## Finding the strain along [100] under uniaxial stress that gives Al2GaN3 (Immm) its wanted density

The task: find the strain along [100] under uniaxial stress that gives Al2GaN3 (Immm) a density of 5.32 g/cm³, within 0.01 g/cm³. We use PBEsol in VASP. Only the settings -0.8, 0, +0.8 and +1.6 % are available for a run, and the search stays within them.

The search begins at 0 %, which gives 5.29 g/cm³.

So far the value is too low. We know that stretching a crystal usually lowers its density. This points to −0.8 % as the next setting, and it yields 5.32 g/cm³. This lies within the tolerance, so the search stops after two runs.